The maximum zone-centre phonon frequency without LO shift of crystals that contain tantalum: locating a crystal with a wanted value

Here it is shown how one of 16 crystals that contain tantalum can be found with a maximum zone-centre phonon frequency without LO shift within 20.0 cm⁻¹ of 404.9 cm⁻¹. Each calculation is made with PBE in GPAW and covers a single candidate.

From earlier calculations, the volume per atom is already available for every candidate. These values are shown below.

| candidate | structure | volume per atom (Å³) |
|---|---|---|
| ScTaC2 | R-3m | 11.735 |
| TaVC2 | P4/mmm | 10.299 |
| Ta2SiGe | Pmmm | 16.457 |
| Ta2C | CdI2 type | 13.987 |
| TaW2Mo | P4/mmm | 16.474 |
| LuTaS2 | P-6m2 | 21.117 |
| Li2TaNbS6 | R3 | 19.515 |
| ZrTaB2 | R-3m | 13.300 |
| TaCo2Rh | P4/mmm | 13.038 |
| TaO2F | P4/mmm | 15.508 |
| TiTaC2 | P4/mmm | 10.752 |
| TaCr | Cmmm | 15.090 |
| CsNaTa2O6 | P4/mmm | 13.394 |
| Ta2N | CdI2 type | 13.575 |
| Ta2CoMo | Heusler | 15.724 |
| TaNbGa6 | C2/m | 16.122 |

Among crystals that contain tantalum, a larger volume per atom has mostly been found together with a lower maximum zone-centre phonon frequency without LO shift in earlier results. The search is guided by this rule. The calculation is first made for CsNaTa2O6, giving 813.6 cm⁻¹. The value is too high. The next candidate is therefore Li2TaNbS6, whose volume per atom of 19.515 Å³ is larger, and 442.3 cm⁻¹ is found for it. A straight line through the last two results puts the target at a volume per atom of about 20.132 Å³. Of the remaining candidates, LuTaS2 comes nearest, with 21.117 Å³, and gives 397.3 cm⁻¹. This crystal is therefore the one that was looked for, and the search is complete.